**Tuning the lattice parameter a of TiPdSi2 (P2_1/m) through the pressure**

To find the pressure that gives TiPdSi2 (P2_1/m) a lattice parameter a of 4.918 Å (within 0.003 Å), I ran SIESTA with optB88-vdW at several settings. Keep in mind that the settings are limited to 0, 3, 6 and 9 GPa.

First I tried 0 GPa. The result was 4.938 Å. The value is too high. From physics, pressure usually shortens the lattice parameters. So the next run uses 3 GPa. The result is 4.916 Å. So 3 GPa does it, with 4.916 Å. In total I needed two runs. Interpolating between runs, exactly 4.918 Å would be reached at about 2.73 GPa.